Target for ZnCoO2 (P3m1): a volume per atom of 12.544 Å³, within 0.010 Å³. I change the biaxial strain in the (0001) plane and calculate each setting with PET-OMat-S in UPET 0.3.1. I can only run the calculations at -0.75, 0, +0.75 and +1.5 %.

First setting tried: 0 %. Result: 12.361 Å³. Result is too low. From physics, stretching a crystal usually gives it more volume. Next I ran +0.75 %, and it gave 12.457 Å³.

The linear estimate from the last two runs is about +1.43 %. I used +1.5 %, the closest setting, and got 12.550 Å³. Good enough: the result is within tolerance, and I made three runs in total.